### Reaching a target mean nearest-neighbour distance in Si3N4 (I-43d) by adjusting the strain along [111] under uniaxial stress

Using PBE in VASP 6.6.1, we look for the strain along [111] under uniaxial stress that brings the mean nearest-neighbour distance of Si3N4 (I-43d) to 1.7488 Å, with a tolerance of 0.0008 Å. The available settings are limited to -2.4, -1.2, 0, +1.2 and +2.4 %.

The first calculation is done at 0 %. It comes out at 1.7558 Å. Our current value is too high, and stretching a crystal usually moves its atoms apart. The search therefore moves to -2.4 %, which gives 1.7415 Å. A straight line through the last two runs reaches the target at about -1.2 %. The nearest setting available is -1.2 %, which gives 1.7484 Å. This lies within the tolerance around the target of 1.7488 Å, and the search stops after three runs.